Crystals of three elements: selection of a candidate by maximum zone-centre phonon frequency without LO shift

This search examines 10 crystals of three elements for a maximum zone-centre phonon frequency without LO shift of 632.6 cm⁻¹, with a tolerance of 20.0 cm⁻¹. Each candidate is calculated individually with MACE-MPA-0, using MACE.

The volume per atom of each candidate is known from earlier calculations and is listed below.

| candidate | volume per atom (Å³) |
|---|---|
| ScSiO (R-3m) | 14.863 |
| MnZnSe2 (P-6m2) | 23.705 |
| LaLuO3 (R-3c) | 14.754 |
| SnSiO4 (I-4m2) | 11.588 |
| Co2CuTe4 (spinel) | 22.153 |
| Ti3C2N (P-3m1) | 9.998 |
| Ga3InSb4 (P3m1) | 31.302 |
| HfGe2Sn (R3m) | 28.895 |
| SrSnO3 (I4/mcm) | 13.714 |
| Rb3LiO2 (Pn-3m) | 23.971 |

Among crystals of three elements, a larger volume per atom has in earlier results mostly gone with a lower maximum zone-centre phonon frequency without LO shift, and the selection is guided accordingly.

For SnSiO4, the first candidate, the maximum zone-centre phonon frequency without LO shift comes out as 807.0 cm⁻¹. The value is above the target. A larger volume per atom is therefore sought, and ScSiO (14.863 Å³) is calculated next, giving 357.9 cm⁻¹. According to a linear estimate based on the last two results, the target corresponds to a volume per atom of about 12.860 Å³. SrSnO3, at 13.714 Å³, is the closest candidate remaining and gives 714.1 cm⁻¹. As the result exceeds the target, the next candidate should have a larger volume per atom. LaLuO3, at 14.754 Å³, is chosen and yields 633.4 cm⁻¹. It is thus the crystal that was sought, and the search ends here.